The strain along [100] under uniaxial stress at which the volume per atom of Al3GaO6 (Cm) reaches 9.650 Å³ within 0.006 Å³ is sought. It is determined by PET-MAD-S 1.6+D3(BJ) calculations with UPET. Calculations can be carried out only at -1, 0, +1 and +2 %.

Starting at 0 %, the result is 9.606 Å³.

It is known that stretching a crystal usually gives it more volume. With the current value too low, +1 % was therefore chosen next, and 9.649 Å³ was obtained. This result lies within the tolerance of the target value, so no further runs were made.